**Finding a crystal with a target formation energy among crystals that contain niobium**

The task is to find a formation energy of −1.2158 eV/atom, within 0.1000 eV/atom, among 11 crystals that contain niobium. Candidates are calculated one at a time using r2SCAN in VASP 6.6.1.

The table lists the mean nearest-neighbour distance for each candidate, taken from earlier calculations.

| candidate | mean nearest-neighbour distance (Å) |
|---|---|
| KNb2CuO6 (R32) | 2.0599 |
| TaNb3Si2C6 (P3m1) | 1.9954 |
| LaYTaNbO8 (P2) | 1.9884 |
| Ta3Nb3C4N2 (Pm) | 2.1186 |
| MgNbVO6 (Cm) | 1.8103 |
| Li3NbO4 (I-42m) | 1.8995 |
| LiNbN2 (R-3m) | 2.1402 |
| KNbO3 (R3m) | 2.0667 |
| Nb6InSn (P-4m2) | 2.7213 |
| TiNbW2Si4 (Pmm2) | 2.5925 |
| Sc2TaNbO8 (P1) | 1.9435 |

Candidates are chosen using a trend seen in earlier results for crystals that contain niobium. Those with a larger mean nearest-neighbour distance mostly show a higher formation energy. The calculation for MgNbVO6, the first candidate, yields a formation energy of −2.8237 eV/atom. To raise the value, the next candidate has a larger mean nearest-neighbour distance. This is LiNbN2 at 2.1402 Å, giving −1.1644 eV/atom. The result is close enough to −1.2158 eV/atom, and this crystal completes the search.